For In2Se3 (P-3m1), the biaxial strain in the (0001) plane required to bring the density to 5.880 g/cm³, within 0.020 g/cm³, was established by a series of PBE+D3(BJ) calculations with VASP 6.6.1. Runs can be performed only at the settings -3, -1.5, 0, +1.5 and +3 %, and no intermediate values are accessible.

The first calculation, performed at 0 %, yielded 6.053 g/cm³.

The value obtained so far was too high. Since stretching a crystal usually lowers its density, the search moved to +1.5 %, which gave 5.957 g/cm³.

From a straight line through the two most recent points, the target is expected at about +2.7 %. The run at +3 %, the nearest available setting, yielded 5.866 g/cm³.

The target of 5.880 g/cm³ is thus met within the tolerance, and the search was concluded after three runs.